We have 12 crystals of space group C2/m that contain cadmium and want the one whose volume per atom is 28.2 Å³, give or take 0.7 Å³. Using PET-MAD-S 1.6 in UPET, we compute the volume per atom candidate by candidate. We start from the known mean atomic mass of each candidate:

```
candidate   mean atomic mass (u)
Cd5PbTe6                  127.90
V2Cd2O7                    39.88
Cd3Te2Se                  111.90
Mg2CdC3N6                  23.42
Hf4CdPt                   170.24
Cd2P2O7                    36.25
Zn3CdF8                    38.38
Na6ZnCd2                   47.57
Cd6Te2Se3S                 99.89
MgCd5Te6                  112.66
Cd5HgTe6                  127.35
BaSrCd4P4                  79.85
```

We can use a trend from earlier results. For crystals of space group C2/m that contain cadmium, the volume per atom is mostly larger where the mean atomic mass is higher.

The first candidate, Mg2CdC3N6, comes out at 11.6 Å³.

That is too low, so next we take a crystal with a higher mean atomic mass: Cd5PbTe6, whose mean atomic mass is 127.90 u. It gives 29.2 Å³.

Drawing a straight line through the two latest results, we expect the target near a mean atomic mass of 121.96 u. We take Cd5HgTe6 (127.35 u) and get 29.6 Å³.

For Cd5HgTe6, the value went the wrong way despite the rule of thumb. Clearly the mean atomic mass does not decide everything, and the search continues. Since the result is above the target, we pick MgCd5Te6, with a lower mean atomic mass of 112.66 u. Result: 28.0 Å³.

This is the crystal we were looking for, found after four runs.